A search over biaxial strain in the (0001) plane for the wanted volume per atom of HfTiTe2Se2 (P3m1)

Here is the question. At which biaxial strain in the (0001) plane does the volume per atom of HfTiTe2Se2 (P3m1) reach 26.21 Å³, within 0.03 Å³? We answer it with r2SCAN+D3(BJ) calculations in VASP 6.6.1. Nothing between the listed points is computed. The available settings are -1.5, -1, -0.5 and 0 %.

We start at −0.5 %. The result is 26.03 Å³. The value came out too low. What we know is that stretching a crystal usually gives it more volume. So 0 % is the sensible next step. It gives 26.23 Å³. This is close enough to 26.21 Å³. We are done, after two runs. Interpolating between the runs, exactly 26.21 Å³ would come at about −0.050 %.